The aim is to find, among 10 crystals that contain iron, one whose shear modulus equals 22.8 GPa within 3.0 GPa. Candidates are calculated one at a time with PET-OMAD-S, using UPET 0.3.1.

Values of mean nearest-neighbour distance for all candidates, known from earlier calculations, are collected in the table below.

| candidate | mean nearest-neighbour distance (Å) |
|---|---|
| MnFe (P4/mmm) | 2.42 |
| Mg2FeH6 (Fm-3m) | 1.70 |
| NaFeAs (P4/nmm) | 2.53 |
| HfFeSi (Pnma) | 2.44 |
| FeSe2 (Pa-3) | 2.36 |
| NbFeAs (half-Heusler) | 2.45 |
| Ti2FeRe (P4/mmm) | 2.61 |
| Sc2Fe (I4/mcm) | 2.67 |
| VInFe2 (Heusler) | 2.55 |
| FeAs2 (Pnnm) | 2.33 |

Earlier results for crystals that contain iron show that those with a larger mean nearest-neighbour distance mostly have a lower shear modulus. This guides the choice of candidates.

For FeAs2, the first candidate, the shear modulus comes out as 92.6 GPa. Being above the target, the result calls for a larger mean nearest-neighbour distance. The next candidate, Sc2Fe at 2.67 Å, gives 21.6 GPa. The search is thus complete after two runs, with this crystal as the result.